Volume per atom of Hf (hcp) as a function of isotropic strain

We sought the isotropic strain at which the volume per atom of Hf (hcp) reaches 19.4 Å³ within 0.1 Å³, using LDA calculations in the unnamed code. Calculations are available only at the following settings: -3, -2.5, -2, -1.5, -1, -0.5, 0, +1, +1.5 and +2.5 %.

The first run, at 0 %, gives 20.8 Å³. It is known that a stretched lattice has more volume per atom. As the value so far was too high, the search moved to -1 %, where the result was 20.2 Å³. A straight line through the last two runs reaches the target at about -2.33 %. The nearest available setting, -2.5 %, gives 19.3 Å³. The result is within the tolerance, so no further runs were required.

All of the calculations discussed in this section are listed below in the order of execution.

```
strain (%)	volume per atom (Å³)
0	20.8
-1	20.2
-2.5	19.3
```